One candidate at a time, PBEsol calculations in Quantum ESPRESSO give the density of states near the Fermi level of 15 films with (010) faces, until one reaches 1.06 states/eV per atom within 0.03 states/eV per atom. For each candidate, the mean nearest-neighbour distance is already known from previous calculations:

\begin{tabular}{lrrr}
\hline
candidate & crystal structure & film & mean nearest-neighbour distance (Å) \\
\hline
HfVO4(010) & – & 13 Å, O at the surface & 1.9220 \\
Nb2WMo(010) & Cmmm & 6.8 Å & 2.7177 \\
Ru2P(010) & Pnma & 5.8 Å & 2.3135 \\
TiMo3CN(010) & Imm2 & 8.5 Å & 2.0484 \\
TaNbW2Mo2(010) & Amm2 & 4.5 Å & 2.5992 \\
PdPtGe2(010) & P2\_1/m & 7.3 Å & 2.4613 \\
YAl3Ni(010) & Pnma & 4.0 Å & 2.4919 \\
AgW3(010) & Cmmm & 8.8 Å & 2.6448 \\
IrWO4(010) & Cmmm & 13.4 Å & 1.9563 \\
HfTiV2S4(010) & – & 12 Å, Hf at the surface & 2.3555 \\
Ti3CN2(010) & Immm & 6.3 Å & 2.0577 \\
NiSi(010) & Pmmn & 8.1 Å & 2.2983 \\
Ti2NbW3C6(010) & C2/m & 4.6 Å & 2.0890 \\
FeCo(010) & Cmmm & 4.0 Å & 2.3560 \\
Si2GeC(010) & Cm & 5.1 Å & 1.9908 \\
\hline
\end{tabular}

For films with (010) faces, previous calculations show a trend: the mean nearest-neighbour distance and the density of states near the Fermi level mostly rise together. A larger mean nearest-neighbour distance therefore suggests a higher density of states near the Fermi level. The first candidate is Ti3CN2(010), with a density of states near the Fermi level of 0.30 states/eV per atom. Since the value falls short of the target, Nb2WMo(010) follows, with a larger mean nearest-neighbour distance of 2.7177 Å. It yields 1.07 states/eV per atom. The search stops here, since this crystal meets the requirement. It took two runs.